To find which of 15 crystals that contain palladium comes within 0.070 μB of a maximum lasting d-shell moment of 1.795 μB, I ran PBEsol+DMFT in w2dynamics for one candidate at a time. Structure relaxation was done earlier, with r2SCAN. The calculations assume a paramagnet at 600 K.

Below is the maximum instantaneous d-shell moment of each candidate, taken from earlier calculations.

| candidate | structure | max. instantaneous moment of a d shell (μB) |
|---|---|---|
| PdTeSe | P3m1 | 0.87 |
| InAuPd2 | P4/mmm | 0.67 |
| AlCuPd2 | Heusler | 0.66 |
| Fe2PdPt5 | I4/mmm | 3.06 |
| Ti2Pd3WGe3 | Amm2 | 1.66 |
| TiPdTe4 | P-3m1 | 1.56 |
| InPd5 | R32 | 0.69 |
| InCuPd2 | Heusler | 0.65 |
| Sr2ZrPdO6 | Fm-3m | 1.09 |
| AgPd | P4/mmm | 0.57 |
| AgPd2Sn | Heusler | 0.65 |
| LiHfAlPd | F-43m | 0.84 |
| PdTe | rock salt | 0.78 |
| Ba2PdF6 | I4/mmm | 1.86 |
| PdPt | P4/mmm | 0.77 |

Earlier results for crystals that contain palladium show that those with a larger maximum instantaneous d-shell moment mostly have a larger maximum lasting d-shell moment. I used this to choose the candidates. The first candidate is AgPd, with a maximum lasting d-shell moment of 0.029 μB. That is too low, so the next candidate has a larger maximum instantaneous d-shell moment: Ba2PdF6, at 1.86 μB. It gives 1.819 μB. This is the crystal I was looking for, so the search ends here.